**Reaching a target mean nearest-neighbour distance in Al6AsP5 (P3m1) by adjusting the pressure**

The question is at which pressure the mean nearest-neighbour distance of Al6AsP5 (P3m1) reaches 2.3520 Å, within 0.0020 Å. Calculations with PET-OMAD-S in UPET are used to answer it. No settings other than 0, 1, 2 and 3 GPa can be run.

A first run at 1 GPa gives 2.3646 Å. The value so far is too high. It is known that pressure usually brings the atoms closer together. The next run therefore uses 3 GPa, which gives 2.3471 Å. Fitting a straight line through the last two runs suggests about 2.4 GPa. At 2 GPa, the nearest available setting, the value is 2.3556 Å. A linear interpolation between the results for 2 GPa and 3 GPa reaches the target of 2.3520 Å at about 2.4 GPa. That point lies between two available settings. Neither of them meets the tolerance. The closest result is 2.3556 Å, for 2 GPa.